Searching among crystals of the Cu3Au type for a wanted maximum atomic spin moment

Here we search 9 crystals of the Cu3Au type for one with a maximum atomic spin moment of 3.81 μB, with a tolerance of 0.10 μB. Each step is a PW91 calculation in FLEUR for a single candidate. The structures used here were relaxed beforehand with PBE, another method. The following table collects the density of states near the Fermi level of each candidate from earlier calculations.

```json
[
  {"candidate": "MnPt3", "DOS within 0.2 eV of the Fermi level (states/eV per atom)": 0.8},
  {"candidate": "FePt3", "DOS within 0.2 eV of the Fermi level (states/eV per atom)": 1.1},
  {"candidate": "Ni3Pt", "DOS within 0.2 eV of the Fermi level (states/eV per atom)": 1.6},
  {"candidate": "Co3Cu", "DOS within 0.2 eV of the Fermi level (states/eV per atom)": 1.1},
  {"candidate": "FeCo3", "DOS within 0.2 eV of the Fermi level (states/eV per atom)": 1.0},
  {"candidate": "FeNi3", "DOS within 0.2 eV of the Fermi level (states/eV per atom)": 0.8},
  {"candidate": "Fe3Pt", "DOS within 0.2 eV of the Fermi level (states/eV per atom)": 1.1},
  {"candidate": "FePd3", "DOS within 0.2 eV of the Fermi level (states/eV per atom)": 0.8},
  {"candidate": "InNi3", "DOS within 0.2 eV of the Fermi level (states/eV per atom)": 1.1}
]
```

For crystals of the Cu3Au type, earlier results suggest that a higher density of states near the Fermi level usually goes with a smaller maximum atomic spin moment. This helps us decide which candidate to try. The first candidate is Co3Cu, and its maximum atomic spin moment comes out as 1.74 μB. The result is below the target. Following the rule of thumb, we move to a lower density of states near the Fermi level and choose MnPt3 (0.8 states/eV per atom), which gives 3.86 μB. We are now close enough to the target of 3.81 μB, and this crystal is the one we wanted.